Problem: find a crystal among 16 crystals that contain mercury with a maximum atomic spin moment of 5.57 μB, within 0.20 μB. Method: calculate the maximum atomic spin moment with PBE in VASP 6.6.1, candidate by candidate. From earlier calculations we know the mean nearest-neighbour distance of each candidate. These values are collected below.

| candidate | mean nearest-neighbour distance (Å) |
|---|---|
| Mn2Al4NiHg (Pmmm) | 2.62 |
| Eu2InHg (Heusler) | 3.40 |
| CdNi4HgO8 (I-4m2) | 1.98 |
| Fe3Ni4Hg (Pmmm) | 2.51 |
| MnHg5Te4Se2 (Cm) | 2.71 |
| Mn6Hg2CN (P4/mmm) | 2.18 |
| Mn5HgTe6 (P3m1) | 2.77 |
| CdCo2Hg (Heusler) | 2.73 |
| LiSmHg2 (Heusler) | 3.19 |
| Mn4HgO8 (C2/m) | 2.05 |
| Rb3KNiHgO4 (Amm2) | 2.24 |
| TiMnHg2O6 (P4/mmm) | 2.06 |
| Mn2HgSe2S (Imm2) | 2.52 |
| Mn2HgSi (P4/mmm) | 2.56 |
| Mn2Hg2N (Cmmm) | 2.34 |
| GdTlHg (P6_3/mmc) | 3.09 |

The choice is guided by earlier results for crystals that contain mercury, in which a larger mean nearest-neighbour distance mostly comes with a larger maximum atomic spin moment.

1. The first candidate is Mn6Hg2CN, with a maximum atomic spin moment of 3.20 μB.
2. This is too low, so the next candidate should have a larger mean nearest-neighbour distance: CdCo2Hg, with 2.73 Å. It gives 1.16 μB.
3. Contrary to expectation, the result for CdCo2Hg lies further from the target. The mean nearest-neighbour distance is only a rough guide, and we continue. To bring the value up, we pick a crystal whose mean nearest-neighbour distance is larger: Eu2InHg, at 3.40 Å. The result is 6.57 μB.
4. A linear estimate based on the last two results points to a mean nearest-neighbour distance of about 3.28 Å. We take LiSmHg2, whose mean nearest-neighbour distance of 3.19 Å is closest among those left, and get 5.50 μB.

The search is therefore complete after four runs, and this crystal is the answer.